We seek the strain along [110] under uniaxial stress that brings the volume per atom of Zr2CuAgSi4 (P-4m2) to 15.513 Å³, within 0.008 Å³, using LDA calculations in CP2K. Restriction: the setting is limited to -1, -0.5, 0, +0.5 and +1 %.

Starting at 0 %: 15.529 Å³.
Result so far: too high. Known relation: stretching a crystal usually gives it more volume. Next setting accordingly: -1 %. Value: 15.451 Å³.
The target lies between the results at -1 % and 0 %, so -0.5 %, between them, is next. It gives 15.490 Å³.
The target 15.513 Å³ falls between the results for -0.5 % and 0 %, which are adjacent settings. Both miss the tolerance. Closest: 0 %, at 15.529 Å³. A straight line between the two results crosses the target near -0.21 %.

Table of runs, in the order performed:

| strain (%) | volume per atom (Å³) |
|---|---|
| 0 | 15.529 |
| -1 | 15.451 |
| -0.5 | 15.490 |